## Tuning the volume per atom of WSi2 (I4/mmm) by biaxial strain in the (001) plane

The question addressed here is what biaxial strain in the (001) plane gives WSi2 (I4/mmm) a volume per atom of 13.901 Å³, allowing a deviation of 0.020 Å³. It is answered by calculations with PBE in VASP 6.6.1. Only the following settings can be computed: -0.5, 0, +0.5 and +1 %.

Starting at 0 %, the calculation returns 13.676 Å³.

So far the value is too low. It is known that stretching a crystal usually gives it more volume. The search therefore continues with +1 %, and the result is 13.904 Å³.

The tolerance is satisfied with this run, which concludes the search after two runs.

If the results are interpolated, the exact value of 13.901 Å³ is expected at about +0.987 %.